Finding a target minimum optical phonon frequency among crystals of space group Pnnm

The question is which of 8 crystals of space group Pnnm has a minimum optical phonon frequency of 38 cm⁻¹, within 4 cm⁻¹. The minimum optical phonon frequency is calculated for one candidate at a time with r2SCAN in the unnamed plane-wave code.

From earlier calculations, the following values of mean nearest-neighbour distance are available for the candidates:

\begin{tabular}{lr}
\hline
candidate & mean nearest-neighbour distance (Å) \\
\hline
FeSb2 & 2.57 \\
AlS & 2.30 \\
InS & 2.52 \\
GaSe & 2.45 \\
InSe & 2.65 \\
FeAs2 & 2.36 \\
FeP2 & 2.24 \\
AlSe & 2.43 \\
\hline
\end{tabular}

For crystals of space group Pnnm, earlier results indicate that the minimum optical phonon frequency is mostly lower when the mean nearest-neighbour distance is larger. This trend was applied when selecting candidates.

The search is started with AlS. Its minimum optical phonon frequency is found to be 81 cm⁻¹. The value lies above the target, and a candidate with a larger mean nearest-neighbour distance is taken: FeAs2 (2.36 Å), which gives 135 cm⁻¹. Against the rule of thumb, FeAs2 led further from the target, which shows that more than the mean nearest-neighbour distance matters. The search is continued nonetheless. Since the value is too high, a larger mean nearest-neighbour distance is looked for. FeSb2 (2.57 Å) is chosen and gives 94 cm⁻¹. The result is above the target. InSe, whose mean nearest-neighbour distance is larger (2.65 Å), is calculated next, and 36 cm⁻¹ is obtained. 36 cm⁻¹ is calculated for InSe, so the target is met.